The question is which of 15 crystals that contain selenium reaches a maximum lasting d-shell moment of 2.416 μB, with a tolerance of 0.100 μB. Candidates are calculated individually with PBEsol+DMFT in w2dynamics. Geometries come from a prior relaxation with PBEsol. DMFT describes the paramagnet at 600 K.

The following values of the maximum instantaneous d-shell moment come from earlier calculations on the candidates.

| candidate | structure | max. instantaneous moment of a d shell (μB) |
|---|---|---|
| MgVSe2 | C2/m | 3.09 |
| Fe4SeS5 | C2 | 1.63 |
| Fe4Se3S3 | R32 | 1.74 |
| FeCu3Se4 | P-43m | 2.70 |
| NiSe | NiAs type | 1.05 |
| BaNiSe3 | P6_3/mmc | 0.98 |
| TiSe | NiAs type | 1.65 |
| FeCu3Se2S2 | Cmm2 | 2.62 |
| CoAg2GeSe4 | Pmn2_1 | 2.83 |
| FeCu3Se2S2 | P-42m | 2.70 |
| Ba2CoAg2Se2O2 | I4/mmm | 2.74 |
| BaTiSe3 | P4mm | 1.50 |
| FeRh2Se4 | P-1 | 2.03 |
| FeAg2GeSe4 | Pmn2_1 | 3.85 |
| Ba2TiMnSe6 | P-3m1 | 3.24 |

Earlier results for crystals that contain selenium show that those with a larger maximum instantaneous d-shell moment mostly have a larger maximum lasting d-shell moment. This guides the choice of the next candidate. Fe4SeS5 is calculated first and gives 0.247 μB. The value falls short of the target, so the search moves to a larger maximum instantaneous d-shell moment. MgVSe2, at 3.09 μB, gives 2.975 μB. Joining the two most recent results by a straight line indicates a maximum instantaneous d-shell moment of about 2.79 μB. Among those left, CoAg2GeSe4 (2.83 μB) lies nearest and gives 2.761 μB. Fitting a straight line to the last two points gives a target maximum instantaneous d-shell moment near 2.41 μB. FeCu3Se2S2 (Cmm2), with 2.62 μB, is the nearest candidate left and gives 2.237 μB. The result is too low, so the next candidate has a larger maximum instantaneous d-shell moment: Ba2CoAg2Se2O2, at 2.74 μB. It gives 2.684 μB. To bring the value down, FeCu3Se4 is calculated next, with a smaller maximum instantaneous d-shell moment of 2.70 μB. It yields 2.355 μB. At 2.355 μB, FeCu3Se4 reaches the target. In total, six runs were needed.